**Strain along [111] under uniaxial stress as a route to a target static permittivity in CeO2 (fluorite)**

The strain along [111] under uniaxial stress is varied until the static permittivity of CeO2 (fluorite) comes to 32.65, within 0.05. The runs use PBE in VASP 6.6.1. Runs can only be done at 0, +1.5, +3 and +4.5 %.

The search starts at 0 %. The result is 31.72. The first result, from a setting at the edge of the range, falls short of the target. What is left lies on one side of that setting. The run with +1.5 % follows, and its result is 32.23. A straight line through the last two runs reaches the target at about +2.7 %. The nearest available setting is +3 %, which gives 32.51. The target is still ahead in the same direction. The next run is at +4.5 %. It gives 32.65. This result is close enough to the target, so no further run is needed.

All runs are collected here in the order they were carried out.

| strain (%) | static relative permittivity |
|---|---|
| 0 | 31.72 |
| 1.5 | 32.23 |
| 3 | 32.51 |
| 4.5 | 32.65 |